We calculate the density of states near the Fermi level of 10 crystals that contain cobalt one by one with PBE in FLEUR until one lands within 0.04 states/eV per atom of 0.42 states/eV per atom. These calculations use structures previously relaxed with PBEsol.

The following table gives the mean atomic mass of every candidate.

<table>
<tr><th>candidate</th><th>structure</th><th>mean atomic mass (u)</th></tr>
<tr><td>Co3Ir</td><td>Pmm2</td><td>92.25</td></tr>
<tr><td>VCoB2</td><td>I-4m2</td><td>32.87</td></tr>
<tr><td>Co3Ru</td><td>P6_3/mmc</td><td>69.47</td></tr>
<tr><td>CoNiSiGe</td><td>Pmn2_1</td><td>54.59</td></tr>
<tr><td>Mn2FeCo</td><td>Heusler</td><td>56.16</td></tr>
<tr><td>Sr2FeCoO6</td><td>P4/mmm</td><td>38.60</td></tr>
<tr><td>Mn2GaCo4Ge</td><td>R-3m</td><td>61.00</td></tr>
<tr><td>Co4N</td><td>Pm-3m</td><td>49.95</td></tr>
<tr><td>CoNiPtW</td><td>Pmmm</td><td>124.14</td></tr>
<tr><td>Co2PdPt</td><td>Pmmm</td><td>104.84</td></tr>
</table>

Within crystals that contain cobalt, a higher mean atomic mass mostly means a higher density of states near the Fermi level, as earlier results show. This trend steers the selection.

1. We start with CoNiPtW, which gives 1.31 states/eV per atom.
2. The result exceeds the target. We move to a lower mean atomic mass and take Mn2GaCo4Ge (61.00 u), which yields 0.40 states/eV per atom.

That value meets the target, which identifies this crystal and ends the search.